### Picking a crystal by its density from crystals of space group R3

We search 11 crystals of space group R3 for one with a density of 9.861 g/cm³, allowing 0.100 g/cm³ either way. Each candidate is calculated on its own, with r2SCAN in the unnamed code.

The mean atomic mass is already known for every candidate. Here it is:

| candidate | mean atomic mass (u) |
|---|---|
| Sc3AlO6 | 25.78 |
| Ru8SiGe7 | 84.07 |
| CaMgSn2O6 | 39.78 |
| LuAlIn2O6 | 52.76 |
| NaLiNbSbO6 | 34.06 |
| ScGa5N6 | 39.80 |
| Zn4SiGeSn2O12 | 39.58 |
| Sc3GaO6 | 30.06 |
| Si13Ge | 31.27 |
| Sc3InO6 | 34.57 |
| Y3InO6 | 47.75 |

To choose well, we use what earlier results show for crystals of space group R3, namely that a higher mean atomic mass mostly comes with a higher density.

First we calculate Si13Ge and get a density of 2.555 g/cm³. The value is below the target. We move to a higher mean atomic mass and pick Ru8SiGe7, with 84.07 u, which gives 9.874 g/cm³. This crystal matches the target of 9.861 g/cm³, so we are done after two runs.